I am looking for the pressure at which the basal-plane Drude plasma energy of RuO2 (rutile) comes to 3.45 eV (within 0.01 eV), using PBE in VASP. I have set up calculations at 0, 1.5, 3 and 4.5 GPa only. Settings between these values are not possible.

At 1.5 GPa I get 3.48 eV. That is too high, but from one run I cannot yet say which way the setting should change. A second run at 4.5 GPa gives 3.54 eV. From a straight line through the two most recent points, the target should be near 0.0 GPa. Running at 0 GPa, the closest available setting, gives 3.45 eV. Since this is within the tolerance, no further runs were needed.